Finding the pressure that gives Si (Ia-3) a target density

We want to find the pressure at which Si (Ia-3) has a density of 2.652 g/cm³, to within 0.006 g/cm³, using PBEsol in SIESTA. The calculations can only be carried out at 0, 1.5, 3 and 4.5 GPa, so the answer has to come from among these settings.

Starting from 4.5 GPa, the result is 2.689 g/cm³.
Our current value is too high. Physics points the way here: pressure raises the density. Following that, we moved to 1.5 GPa and obtained 2.607 g/cm³.
Fitting a straight line through the two most recent results gives about 3.1 GPa, and the nearest setting, 3 GPa, yields 2.651 g/cm³.
That is close enough to the target of 2.652 g/cm³, and no further runs are needed.